**Sifting through crystals that contain potassium in pursuit of a given minimum direct gap**

The task is to find, among 11 crystals that contain potassium, one with a minimum direct gap of 1.9 eV, give or take 0.2 eV. Candidates are calculated one by one with optB88-vdW in CP2K.

The candidates and their known values of mean atomic mass are these:

```
candidate,structure,mean atomic mass (u)
K2PdBr3Cl,Amm2,65.7
K2GaInS4,I-4,48.9
KLaTe2,R-3m,108.3
K2PtH4,I4/mmm,39.6
K2NaInF6,Fm-3m,33.0
K3NaS2O8,P-3m1,23.7
K2PtC2,P-3m1,59.5
K3Sb,P6_3/mmc,59.8
K2NaAlF6,Fm-3m,24.2
K2NaScF6,Fm-3m,26.0
KH,rock salt,20.1
```

For crystals that contain potassium, past results indicate that the mean atomic mass and the minimum direct gap tend to move in opposite directions. A higher mean atomic mass therefore points to a smaller minimum direct gap, which informs the next choice.

The first candidate is K2PtH4, with a minimum direct gap of 2.6 eV. That is too high, so the next candidate should have a higher mean atomic mass: K2PtC2, with 59.5 u. It gives 1.0 eV. Joining the last two results with a straight line gives a mean atomic mass of about 48.3 u for the target, and among the remaining crystals K2GaInS4 (48.9 u) lies nearest. Its result is 1.9 eV. That settles it: this is the crystal that meets the target of 1.9 eV.